Among 13 crystals that contain phosphorus, one with a volume per atom of 27.57 Å³, within 0.50 Å³, is sought. The volume per atom is obtained with PBEsol in VASP, one candidate per run. The following table gives the known mean atomic mass of each candidate.

| candidate | mean atomic mass (u) |
|---|---|
| Si3P4 (P31c) | 29.7 |
| Mg4PNCl2 (I-4m2) | 26.6 |
| Al4GaInP6 (P3m1) | 39.9 |
| AlB4AsP4 (Imm2) | 26.9 |
| CaPCl (I4mm) | 35.5 |
| Ga6As4PN (Pm) | 63.6 |
| Si2Ge3SnP8 (Pm) | 45.8 |
| ZnGeAsP (P3m1) | 61.0 |
| Mg3AsP (P3m1) | 35.8 |
| CuBiPI (R3m) | 107.6 |
| LaEuVPO8 (I-4m2) | 41.7 |
| Al2Ga2P3N (R3m) | 37.5 |
| TlSbPBr (R3m) | 109.3 |

Among crystals that contain phosphorus, a higher mean atomic mass has mostly gone with a larger volume per atom in earlier results. The choice of candidates follows this trend.

1. For the first candidate, Si2Ge3SnP8, the volume per atom comes out as 21.51 Å³.
2. Below target. Next is Ga6As4PN, chosen for its higher mean atomic mass (63.6 u), with the result 20.04 Å³.
3. The result for Ga6As4PN moved away from the target, against the rule of thumb, so mean atomic mass alone does not decide the outcome. The search continues. To bring the value up, TlSbPBr is calculated next, with a higher mean atomic mass of 109.3 u. It yields 27.45 Å³.

This is within the tolerance. The search ends after three runs with this crystal.